To find which of 9 crystals that contain titanium reaches a transverse speed of sound of 4.331 km/s to within 0.100 km/s, candidates were calculated in turn using PBEsol as implemented in VASP.

For all candidates, the mean atomic mass is known beforehand, as shown below.

```json
[
  {"candidate": "HfTi2N3", "structure": "I4/mmm", "mean atomic mass (u)": 53},
  {"candidate": "Ti4CN3", "structure": "Pm-3m", "mean atomic mass (u)": 31},
  {"candidate": "ZrTi2C3", "structure": "I4/mmm", "mean atomic mass (u)": 37},
  {"candidate": "TiCoSi", "structure": "Pnma", "mean atomic mass (u)": 45},
  {"candidate": "TiSnS4", "structure": "I-4", "mean atomic mass (u)": 49},
  {"candidate": "Ti2CN", "structure": "P4/mmm", "mean atomic mass (u)": 30},
  {"candidate": "TiAl2Rh", "structure": "P4/mmm", "mean atomic mass (u)": 51},
  {"candidate": "Sr2ZrTiO6", "structure": "Fm-3m", "mean atomic mass (u)": 41},
  {"candidate": "TiPtRuSi2", "structure": "I-4m2", "mean atomic mass (u)": 80}
]
```

In earlier results for crystals that contain titanium, the transverse speed of sound mostly falls as the mean atomic mass rises, and this relation guided which candidate came next.

The search begins with Ti4CN3, which gives 6.379 km/s. The result lies above the target, and the search moves to a higher mean atomic mass. For TiAl2Rh (51 u) the calculation yields 3.449 km/s. Drawing a straight line through the last two points suggests a mean atomic mass of roughly 45 u, and TiCoSi, at 45 u, is the closest candidate left. Its value is 4.267 km/s. This crystal is therefore the one that was sought, and the search ended there.